We searched 11 crystals of space group F-43m for a crystal whose longitudinal speed of sound equals 5.97 km/s to within 0.10 km/s, calculating one candidate at a time with PBEsol in the unnamed plane-wave code. The table below gives the volume per atom for each candidate, as obtained in previous calculations.

```json
[
  {"candidate": "SnTeS", "volume per atom (Å³)": 27.94},
  {"candidate": "BaTaAlPbO6", "volume per atom (Å³)": 12.25},
  {"candidate": "MgCr4CdSe8", "volume per atom (Å³)": 21.53},
  {"candidate": "TaNbRuW", "volume per atom (Å³)": 15.84},
  {"candidate": "TiCu4Pt", "volume per atom (Å³)": 12.49},
  {"candidate": "MnAlFeAu", "volume per atom (Å³)": 13.45},
  {"candidate": "BaSrZrTiO6", "volume per atom (Å³)": 13.19},
  {"candidate": "SiPb6O8", "volume per atom (Å³)": 19.73},
  {"candidate": "InCu4Au", "volume per atom (Å³)": 13.81},
  {"candidate": "ReTeS", "volume per atom (Å³)": 21.00},
  {"candidate": "TaW2Mo", "volume per atom (Å³)": 15.98}
]
```

Earlier results for crystals of space group F-43m showed that those with a larger volume per atom mostly had a lower longitudinal speed of sound. This guided the choice of candidates.

A first calculation for TaNbRuW yielded a longitudinal speed of sound of 5.38 km/s. The value was below the target. A crystal with a smaller volume per atom, MnAlFeAu at 13.45 Å³, was calculated next and yielded 4.94 km/s. Contrary to the expected trend, MnAlFeAu gave a value further from the target, which showed that the volume per atom was not the sole factor. The search was continued. As the last result was too low, the search moved to a smaller volume per atom and took BaTaAlPbO6 (12.25 Å³), giving 6.00 km/s. This crystal met the requirement, and the search ended after three runs.